### On the strain along [100] under uniaxial stress required for a target transverse strain in CsLuC2O6 (C2/c)

This section determines the strain along [100] under uniaxial stress at which the transverse strain of CsLuC2O6 (C2/c) reaches -0.271 %, within 0.060 %. The answer is obtained from PBEsol calculations in VASP. The available runs are restricted to the settings -2, -1, +1 and +2 %.

The initial run is made at -2 % and gives 0.715 %. It is known that a crystal that is stretched in one direction usually shrinks across it. With the present value too high, the appropriate next setting is -1 %, and it gives 0.361 %.

A linear estimate from the last two runs places the target near +0.8 %. The closest setting available, +1 %, yields -0.281 %. This lies within the tolerance, and the search is complete after three runs.